Which thickness of a film with (10-10) faces gives the wanted surface energy for NbC (NiAs type)

The surface energy of NbC (NiAs type) should come to 2.383 J/m², within 0.006 J/m². I searched for the thickness of a film with (10-10) faces that does this, using PBE in the unnamed code. The calculations can only be done at 5.4, 10.8, 16.2 and 21.6 Å, so those are the values to pick from.

I started at 10.8 Å. That gave 2.501 J/m². That was above the target, and one run can't show the direction. A second run at 16.2 Å gave 2.505 J/m². The last step moved away from the target. Next was 5.4 Å, in the other direction. That gave 2.382 J/m². This lies within the tolerance of the target. The search took three runs.